**Finding a given density among crystals of space group P4/mbm**

The task is to find, among 11 crystals of space group P4/mbm, one with a density of 4.27 g/cm³, within 0.20 g/cm³. Candidates are calculated one by one with PET-MAD-S 1.6 in UPET. Each candidate's mean atomic mass is already available. The table shows it:

| candidate | mean atomic mass (u) |
|---|---|
| Mo3C2 | 62 |
| K3SiH7 | 14 |
| Y2MgSb2 | 89 |
| PbSeS | 106 |
| Sr2MgWO6 | 48 |
| Na3SiH7 | 9 |
| V2Ga5 | 64 |
| LiTaO3 | 47 |
| YB2C2 | 27 |
| Rb3SiH7 | 27 |
| SrSnO3 | 51 |

Earlier results for crystals of space group P4/mbm show that a higher mean atomic mass mostly goes with a higher density. This guides the choice among these candidates. For the first candidate, SrSnO3, the density is 6.36 g/cm³. The result is above the target, so we pick a crystal with a lower mean atomic mass. This is YB2C2, with 27 u. It yields 4.30 g/cm³. This crystal is the one we were looking for. The search ends after two runs.